### Films with (101) faces: a search by minimum direct gap

Task: among 9 films with (101) faces, find one with a minimum direct gap of 1.5 eV, within 0.1 eV. Each candidate is calculated in turn with PBEsol in VASP.

Earlier calculations provide the mean nearest-neighbour distance. The table shows it for each candidate.

| candidate | crystal structure | film | mean nearest-neighbour distance (Å) |
|---|---|---|---|
| ZnGa2TeS3(101) | – | 9 Å, Te at the surface | 2.2970 |
| TlS(101) | I4/mcm | 5.1 Å | 2.6669 |
| Sc2BiSBrO3(101) | – | 7 Å, S at the surface | 2.1203 |
| Ti2SeO3(101) | – | 10 Å, Se at the surface | 1.9342 |
| Ti2SO3(101) | – | 10 Å, S at the surface | 1.9028 |
| Sc2BiSeBrO3(101) | – | 7 Å, Se at the surface | 2.1345 |
| ZrGeO4(101) | I4_1/a | 13.3 Å | 1.8275 |
| NaMgAs(101) | P4/nmm | 11.2 Å | 2.7449 |
| ZnGa2S3O(101) | – | 9 Å, O at the surface | 2.0472 |

Earlier results for films with (101) faces show that a larger mean nearest-neighbour distance mostly goes with a smaller minimum direct gap. We use this to choose.

1. The calculation for Sc2BiSBrO3(101) comes first. It gives a minimum direct gap of 3.1 eV.
2. That is too high. So a crystal with a larger mean nearest-neighbour distance is next: TlS(101), with 2.6669 Å. It gives 1.3 eV.
3. This is too low, so we need a smaller mean nearest-neighbour distance. ZnGa2TeS3(101) has 2.2970 Å. Its result is 1.5 eV.

The result meets 1.5 eV. This is the crystal we sought, found after three runs.